The share of O replaced by S at which the volume per atom of LiGaO2 (Pna2_1) reaches 12.63 Å³ within 0.40 Å³ is sought. It is determined by PBEsol calculations with VASP. Only 0, 25, 75 and 100 % are supported as settings for new runs.

The first run, at 0 %, gives 10.79 Å³. The opening run at the outermost setting gave too low a value. The search was accordingly continued on the only side left, with 75 %, for which 17.16 Å³ was obtained. The linear estimate based on the last two runs is 22 %. Taking the nearest available setting, 25 %, yields 12.58 Å³. The target of 12.63 Å³ is thus met within the tolerance, and the search is concluded after three runs.